**The lattice parameter c of HgPbTeSe (P4/mmm) as a function of pressure**

For HgPbTeSe (P4/mmm), we want the pressure at which its lattice parameter c equals 5.7372 Å within 0.0070 Å. Runs with PET-OMAD-S in UPET 0.3.1 settle this. Only the settings 0, 2, 4 and 6 GPa were available for the calculations.

Our first run is at 0 GPa, and it comes out at 5.8800 Å.

The value so far is too high. Since pressure usually shortens the lattice parameters, the next setting should lie on the side that corrects this, so we try 4 GPa, which gives 5.7792 Å.

The straight line through the last two points meets the target at roughly 5.7 GPa. At 6 GPa, the closest available setting, the result is 5.7378 Å.

With this result inside the tolerance, we can stop the search.